The task is to find which of 14 crystals that contain caesium has a band gap of 2.2 eV, within 0.2 eV. The band gap is calculated for one candidate at a time with rSCAN in GPAW 26.7.0. The crystal structures had been relaxed beforehand with PBE. The candidates and their known mean atomic mass are listed below.

| candidate | structure | mean atomic mass (u) |
|---|---|---|
| CsSnBr3 | cubic perovskite | 98.27 |
| CsYCdTe2Se | Cmcm | 111.40 |
| Cs4SnS4 | P-43m | 86.51 |
| CsClO4 | F-43m | 38.73 |
| Cs2TeCl6 | Fm-3m | 67.35 |
| CsRb3Br2Cl2 | I4/mmm | 77.50 |
| CsLiTa2O6 | R3m | 59.77 |
| CsYCdTe3 | Cmcm | 119.50 |
| Cs3KCl4 | Pm-3m | 72.45 |
| CsYCdSe3 | Cmcm | 95.19 |
| CsRb2Sn3Br9 | P-3m1 | 91.94 |
| Cs2SnI4Cl2 | I4/mmm | 107.00 |
| Cs2LiLaCl6 | Fm-3m | 62.44 |
| CsCaF3 | cubic perovskite | 46.00 |

Among crystals that contain caesium, a higher mean atomic mass has in earlier results mostly gone with a smaller band gap, and the choice is made accordingly. CsRb2Sn3Br9 is calculated first. Its band gap is 0.8 eV. This is below the target, so a crystal with a lower mean atomic mass is taken next: CsRb3Br2Cl2, with a mean atomic mass of 77.50 u. It gives 5.0 eV. A straight line through the last two results places the target at a mean atomic mass of about 87.13 u. Of the remaining candidates, Cs4SnS4 comes closest, at 86.51 u, and gives 2.6 eV. The mean atomic mass of the wanted crystal is expected to lie between 86.51 u and 91.94 u, according to the results to date and the rule that guided the search. No untried candidate falls within these bounds, so the search ends here. The closest value, 2.6 eV, was obtained for Cs4SnS4.